## Finding the pressure at which AlCoCu (Imma) reaches a set lattice parameter b

Target: a lattice parameter b of 4.641 Å for AlCoCu (Imma), with a tolerance of 0.004 Å. The setting to vary is the pressure, and the calculations use PBEsol in Quantum ESPRESSO 7.5. We can only run the calculations at 0, 4, 8 and 12 GPa.

At 0 GPa, the first result is 4.698 Å. The current value is too high. From physics, pressure usually shortens the lattice parameters. That points us to 4 GPa, and the run gives 4.669 Å. Following a straight line through the two latest results, the target should lie near 7.9 GPa. The run at 8 GPa, the nearest setting, gives 4.642 Å. That result is close enough to the target of 4.641 Å, and we stop after three runs.